The task is to pick, from 10 crystals that contain hafnium, the one whose shear modulus is 94.76 GPa within 3.00 GPa. We work through the candidates one by one, using SevenNet-l3i5+D3(BJ) in SevenNet 0.13.0. Earlier calculations give the volume per atom for every candidate, as shown in the following table.

```json
[
  {"candidate": "Hf2Se3S", "structure": "P-3m1", "volume per atom (Å³)": 23.87},
  {"candidate": "Y2HfTiO7", "structure": "Imma", "volume per atom (Å³)": 12.41},
  {"candidate": "HfO2", "structure": "P2_1/c", "volume per atom (Å³)": 11.48},
  {"candidate": "HfTiS4", "structure": "P-3m1", "volume per atom (Å³)": 19.90},
  {"candidate": "ZrHf2Si3O12", "structure": "P1", "volume per atom (Å³)": 16.65},
  {"candidate": "HfSe2", "structure": "CdI2 type", "volume per atom (Å³)": 24.49},
  {"candidate": "Sr2HfTiO6", "structure": "P4mm", "volume per atom (Å³)": 13.11},
  {"candidate": "BaCaHf2O6", "structure": "P4/mmm", "volume per atom (Å³)": 14.10},
  {"candidate": "Ba4ZrHf2PbO12", "structure": "I4/mmm", "volume per atom (Å³)": 15.05},
  {"candidate": "HfTiPb2O6", "structure": "P4mm", "volume per atom (Å³)": 13.53}
]
```

Earlier results tell us something helpful about crystals that contain hafnium: those with a larger volume per atom mostly have a lower shear modulus. We let this guide the search. First up is HfTiPb2O6, for which we obtain 53.23 GPa. We are below the target, so we go to HfO2, whose volume per atom of 11.48 Å³ is smaller. This gives 95.04 GPa. This lies within the tolerance, so the search ends with this crystal.